The task is to find, among 13 crystals that contain germanium, one whose Sommerfeld coefficient is 6.060 mJ/(K²·mol of atoms) to within 0.070 mJ/(K²·mol of atoms). Each candidate is calculated in turn with PBEsol+DMFT in w2dynamics 1.1.5 on the bands of Quantum ESPRESSO 7.5. These calculations start from structures that had already been relaxed with r2SCAN. DMFT describes the paramagnet at 600 K.

We start from known values. The quasiparticle mass enhancement of each candidate has been calculated before, and the table shows the results.

\begin{tabular}{lr}
\hline
candidate & mass enhancement \\
\hline
TaV2Ge6 (C222) & 1.24 \\
VWSi2Ge2 (Amm2) & 1.18 \\
TaRuGe (P-6m2) & 1.06 \\
GaRu3Ge2 (P-6m2) & 1.41 \\
ZrTiSi3Ge (C2) & 1.06 \\
V2GeC (C2/m) & 1.23 \\
Co2SiGe3 (Pn-3m) & 1.15 \\
TaNbGe (I4/mmm) & 1.09 \\
Ti2NbSi4Ge2 (C222) & 1.09 \\
ZrTiGe (P4/nmm) & 1.16 \\
CoSiGe (half-Heusler) & 1.14 \\
TiTaV2Ge2 (P4mm) & 1.18 \\
ZrTiGe (P-62m) & 1.12 \\
\hline
\end{tabular}

Among crystals that contain germanium, a larger quasiparticle mass enhancement mostly goes with a larger Sommerfeld coefficient, according to earlier results. This helps us choose the next candidate. Our first choice is ZrTiGe (P-62m), which gives 1.588 mJ/(K²·mol of atoms). This is too low, so we turn to a crystal with a larger quasiparticle mass enhancement: GaRu3Ge2, with 1.41. It gives 6.025 mJ/(K²·mol of atoms). The result fits the target of 6.060 mJ/(K²·mol of atoms), so this is the crystal we wanted. In all, the search took two runs.